In this exercise, the biaxial strain in the (0001) plane is varied until the density of InAgO2 (R-3m) lies within 0.02 g/cm³ of 6.86 g/cm³. The density is calculated with vdW-DF-cx in SIESTA. Runs can only be set up at the following settings: 0, +1.5, +3 and +4.5 %.

Starting at 0 %, the result is 7.02 g/cm³. So far the result is too high, and it is known that stretching a crystal usually lowers its density. The search therefore continues with +1.5 % and obtains 6.87 g/cm³. The target of 6.86 g/cm³ is now met within the tolerance, and the search is complete.